Among 16 crystals of space group P4/mmm that contain oxygen, a crystal with a density of states near the Fermi level of 0.47 states/eV per atom ± 0.02 states/eV per atom is sought. Candidates are calculated one by one with LDA in VASP. Structures: relaxed with PBE prior to the calculations reported here. Known mean atomic mass of the candidates:

| candidate | mean atomic mass (u) |
|---|---|
| Ba2VRuO6 | 52.3 |
| La2ScTiO6 | 46.7 |
| Ca2TaBiO6 | 56.6 |
| TiMnPb2O6 | 61.3 |
| Ba2VSbO6 | 54.3 |
| Ti2NbPbO6 | 49.2 |
| TaSnPb2O6 | 81.0 |
| NaLaRu2O6 | 46.0 |
| TiVPb2O6 | 60.9 |
| RuSnPb2O6 | 73.0 |
| Sr2NbBiO6 | 57.3 |
| NbPb2BiO6 | 81.2 |
| SnPbBi2O6 | 84.0 |
| KLaRu2O6 | 47.6 |
| La2ScFeO6 | 47.5 |
| Ba2VBiO6 | 63.1 |

Among crystals of space group P4/mmm that contain oxygen, a higher mean atomic mass mostly goes with a lower density of states near the Fermi level, according to earlier results. The choice of the next candidate follows this trend. Starting with Ti2NbPbO6 gives 0.87 states/eV per atom. Since the result exceeds the target, the search turns to RuSnPb2O6, whose mean atomic mass is higher, at 73.0 u. Its result is 0.42 states/eV per atom. The value is below the target. The next candidate, Ba2VBiO6, has a lower mean atomic mass (63.1 u) and gives 0.23 states/eV per atom. Contrary to the rule, Ba2VBiO6 lies further from the target than the previous candidate, so the mean atomic mass does not determine the result alone. Since the result falls short of the target, the search turns to Ba2VSbO6, whose mean atomic mass is lower, at 54.3 u. Its result is 0.30 states/eV per atom. Below target, so the next choice is Ba2VRuO6, with a lower mean atomic mass of 52.3 u. It yields 0.47 states/eV per atom. This meets the target within the tolerance, and the search among the crystals ends here.